This search looks for the strain along [0001] under uniaxial stress that gives Ti5Ge3 (P6_3/mcm) a volume per atom of 15.328 Å³ ± 0.030 Å³. The runs are made with PBEsol in Quantum ESPRESSO 7.5. Runs are possible only at -3, -1.5, 0, +1.5 and +3 %.

At +3 %, the first calculation gives 16.000 Å³. So far the value is too high. It is known that stretching a crystal usually gives it more volume. This points to 0 % as the next setting. The result is 15.660 Å³. By a straight line through the last two results, the target lies at about -2.9 %. The nearest setting available is -3 %. There the result is 15.319 Å³. This is within the tolerance of the target. The search ends with three runs in total.